For CrInO3 (R3c), the biaxial strain in the (10-10) plane is sought that yields a mean nearest-neighbour distance of 2.055 Å, with a tolerance of 0.001 Å. Answers are obtained from MACE-MPA-0 calculations carried out with MACE. In the present work, only the settings -2, -1, 0, +1 and +2 % were accessible to calculation.

The first run, at 0 %, gives 2.044 Å. The current value is too low. As stretching a crystal usually moves its atoms apart, the appropriate next setting is +1 %, for which the calculation returned 2.049 Å. A linear estimate from the last two runs gives about +2.2 %. The nearest setting that can be used is +2 %, yielding 2.054 Å. With this result inside the tolerance, the search is complete after three runs in total.